## A search of crystals of space group C2 for a prescribed formation energy

This entry searches 10 crystals of space group C2 for a formation energy of −1.0157 eV/atom, allowing a deviation of 0.0500 eV/atom. Each candidate is calculated separately with PBEsol in Quantum ESPRESSO 7.5.

The table below gives, for each candidate, the mean nearest-neighbour distance obtained in earlier calculations.

| candidate | mean nearest-neighbour distance (Å) |
|---|---|
| CsRb3O4 | 2.1453 |
| B3BiO6 | 1.4506 |
| Ti2CO6 | 1.5636 |
| ZrSiGe2O8 | 1.7140 |
| Al3AsP2O12 | 1.6188 |
| ZnCdCu4Ge2Te8 | 2.5730 |
| Rb2GePbO4 | 2.1183 |
| BPS2O2 | 1.6468 |
| Ta2FeCuO7 | 1.8898 |
| Li6HS2I | 2.1913 |

The choice follows a trend seen in earlier results for crystals of space group C2, in which a larger mean nearest-neighbour distance mostly goes with a higher formation energy.

1. B3BiO6 is calculated first and gives −2.1999 eV/atom.
2. This is too low, so a crystal with a larger mean nearest-neighbour distance is taken next: Ta2FeCuO7, whose mean nearest-neighbour distance is 1.8898 Å. It gives −2.0651 eV/atom.
3. A larger mean nearest-neighbour distance is called for, as the last value was too low. For Li6HS2I, with a mean nearest-neighbour distance of 2.1913 Å, the calculation gives −1.0453 eV/atom.

This crystal therefore meets the requirement, and the search ends.